Adjusting biaxial strain in the (11-20) plane to reach a target density in CdPbSeS (R3m)

For CdPbSeS (R3m), the biaxial strain in the (11-20) plane is varied until the density comes to 7.46 g/cm³ within 0.01 g/cm³, with each run calculated by PET-OMAD-S in UPET. The available settings are 0, +0.5, +1 and +1.5 %, and runs at settings in between are not possible.

A first run at 0 % comes out at 7.50 g/cm³. So far the result is too high. It is known that stretching a crystal usually lowers its density. Following this, the search moves to +1 % and obtains 7.43 g/cm³. Following a linear estimate from the last two results, the target lies near +0.57 %, so the next run is at +0.5 %. It gives 7.46 g/cm³. The target is reached at +0.5 %, with 7.46 g/cm³. In total, three runs were needed.